# Finding the pressure that gives ZnS (P6_3mc) a target mean nearest-neighbour distance

The goal is the pressure that brings the mean nearest-neighbour distance of ZnS (P6_3mc) to 2.343 Å, within 0.003 Å. We calculate with HSE06 in the unnamed code. For this question, the data set offers runs at 0, 1.5, 3 and 4.5 GPa and nowhere else.

The search begins at 0 GPa, which gives 2.349 Å. The value so far is too high. Since pressure usually brings the atoms closer together, the search moves to 1.5 GPa, which gives 2.334 Å. Between 0 GPa and 1.5 GPa the result passes the target of 2.343 Å, but both values stay outside the tolerance and no further setting is available. The best result is 2.349 Å, at 0 GPa. A straight line through the two results reaches the target at about 0.6 GPa.